Among 14 crystals that contain scandium, one was sought with an effective electron mass of 1.05 mₑ, within 0.03 mₑ. The PBE calculations, run in SIESTA 5.4.2, took one candidate at a time. Previous calculations supplied the starting point, namely the band gap of each candidate, listed here.

```json
[
  {"candidate": "ScAl2Ga2N5 (P1)", "band gap (eV)": 1.852},
  {"candidate": "Sc2GaN3 (Immm)", "band gap (eV)": 0.852},
  {"candidate": "Sc2GaInS6 (P-3m1)", "band gap (eV)": 0.407},
  {"candidate": "LuScAlInO6 (R3)", "band gap (eV)": 3.471},
  {"candidate": "CaSc2CO2 (I4/mmm)", "band gap (eV)": 0.645},
  {"candidate": "Sc2AlGaO6 (P-6m2)", "band gap (eV)": 2.901},
  {"candidate": "ScBiN2 (C2/m)", "band gap (eV)": 0.415},
  {"candidate": "ScGaN2 (Pmc2_1)", "band gap (eV)": 2.416},
  {"candidate": "La4ScIn3O12 (P-1)", "band gap (eV)": 3.127},
  {"candidate": "Y2Sc2AlN5 (C2/m)", "band gap (eV)": 0.303},
  {"candidate": "LaScO3 (P3m1)", "band gap (eV)": 3.481},
  {"candidate": "LaScAl2O6 (P4/mmm)", "band gap (eV)": 1.942},
  {"candidate": "Li2ScSbS4 (C2/m)", "band gap (eV)": 1.224},
  {"candidate": "Sc2ZrO5 (Cmc2_1)", "band gap (eV)": 4.319}
]
```

The choice of candidates drew on a pattern seen earlier in crystals that contain scandium: where the band gap was larger, the effective electron mass was mostly larger as well. The search began with Y2Sc2AlN5, which gave 0.27 mₑ. The result fell short, so a crystal with a larger band gap came next. Sc2AlGaO6, at 2.901 eV, gave 0.54 mₑ. The value was too low, pointing to a larger band gap. The next candidate, LaScO3 with 3.481 eV, gave 1.04 mₑ. With that result, the search had found its crystal after three runs.